The question here is at which strain along [100] under uniaxial stress the transverse strain of CsCrP2Te7 (C2) reaches -0.52 %, within 0.07 %. We answer it with PBE calculations in VASP 6.6.1. The list of possible settings is short: -2, -1, +1 and +2 %. Nothing outside that list can be run.

First we try +2 %. The result is -0.72 %.

The result is too low. It helps to recall that a crystal that is stretched in one direction usually shrinks across it. Following that, we try +1 %, which gives -0.36 %.

The target lies between the results for +1 % and +2 %, which are neighbouring settings, but neither result is within the tolerance. The closest is +1 %, with -0.36 %. A straight line between the two results reaches -0.52 % at about +1.4 %.